**Target ionisation energy: a search among films that contain gallium**

Among 12 films that contain gallium, we look for one whose ionisation energy lies within 0.050 eV of 5.511 eV. The calculations use GPAW at the PBE level, one candidate at a time.

For reference, the table below lists the band gap of every candidate, taken from earlier calculations.

| candidate | crystal structure | film | band gap (eV) |
|---|---|---|---|
| AlGaS3(001) | C2/m | 13.8 Å | 1.4 |
| Ga4Se5S(010) | – | 12 Å, S at the surface | 1.3 |
| AlGaSbAs(11-20) | R3m | 10.6 Å | 0.6 |
| Ga2InAs3(11-20) | P3m1 | 4.2 Å | 1.5 |
| CaGa2GeTe(11-20) | P6_3mc | 4.2 Å | 0.7 |
| AlGa2Sb3(11-20) | P3m1 | 4.4 Å | 1.1 |
| GaInAs2(010) | Cm | 10.5 Å | 0.7 |
| Ga2Te3(010) | Cc | 19.3 Å | 0.6 |
| Al3Ga3Bi2SbAs3(010) | Cm | 19.2 Å | 0.3 |
| AlGa2AsP2(11-20) | P3m1 | 7.8 Å | 1.3 |
| AlGaInP3(11-20) | P3m1 | 8.0 Å | 1.5 |
| GaCuSe2(110) | I-42d | 12.0 Å | 0.8 |

The search draws on a trend seen in earlier results for films that contain gallium, where a larger band gap mostly comes with a higher ionisation energy.

1. The search starts with AlGaS3(001). Its ionisation energy comes out at 6.491 eV.
2. Since the value is too high, CaGa2GeTe(11-20) is tried next because of its smaller band gap of 0.7 eV. Its result is 4.241 eV.
3. A linear estimate from the last two results suggests a band gap of roughly 1.1 eV. The nearest remaining candidate is AlGa2Sb3(11-20), at 1.1 eV, which yields 4.939 eV.
4. The result lies below the target. We therefore move to a larger band gap and try Ga4Se5S(010) (1.3 eV), which gives 5.521 eV.

The value is close enough to 5.511 eV, so this is the crystal required.